The task was to find a crystal with an ionisation energy of 5.43 eV, within 0.03 eV, among 11 films that contain gallium. Calculations used PBE in VASP 6.6.1, one crystal after another. Earlier work had computed the mean nearest-neighbour distance for all candidates. The values follow.

| candidate | crystal structure | film | mean nearest-neighbour distance (Å) |
|---|---|---|---|
| Al4Ga2As3P3(100) | – | 8 Å, P at the surface | 2.395 |
| GaInP2(11-20) | R3m | 8.1 Å | 2.411 |
| Ga2InSb2P(11-20) | P3m1 | 6.5 Å | 2.567 |
| GaCuPCl(11-20) | R3m | 5.8 Å | 2.263 |
| AlGaSbAs(11-20) | R3m | 6.4 Å | 2.532 |
| AlGa2P3(100) | Cmc2_1 | 17.5 Å | 2.361 |
| GaInN2(010) | Cm | 5.1 Å | 1.968 |
| Al4GaP5(100) | I-4 | 8.7 Å | 2.328 |
| ScGaN2(11-20) | P3m1 | 8.5 Å | 1.963 |
| MgScGaO4(11-20) | R3m | 5.0 Å | 1.943 |
| Ga3AlN4(11-20) | P3m1 | 8.0 Å | 1.892 |

Among films that contain gallium, a larger mean nearest-neighbour distance had mostly gone with a lower ionisation energy in earlier results. We used this to choose.

1. A first calculation on AlGaSbAs(11-20) gave an ionisation energy of 4.92 eV.
2. The value fell short, so we moved to a smaller mean nearest-neighbour distance. GaCuPCl(11-20), at 2.263 Å, gave 5.52 eV.
3. From the last two results, a straight line pointed to a mean nearest-neighbour distance near 2.303 Å. We took Al4GaP5(100), whose mean nearest-neighbour distance was 2.328 Å. It gave 5.56 eV.
4. Al4GaP5(100) did not follow the rule. Its result moved away from the target. Mean nearest-neighbour distance alone did not decide the outcome. We continued. Since the value is too high, we try GaInP2(11-20), whose mean nearest-neighbour distance is larger at 2.411 Å. The result is 5.31 eV.
5. A straight line through the last two results put the target at a mean nearest-neighbour distance of about 2.371 Å. Of the crystals left, AlGa2P3(100) came nearest, with 2.361 Å. It gave 5.42 eV.

This was the crystal we were looking for. The search stopped.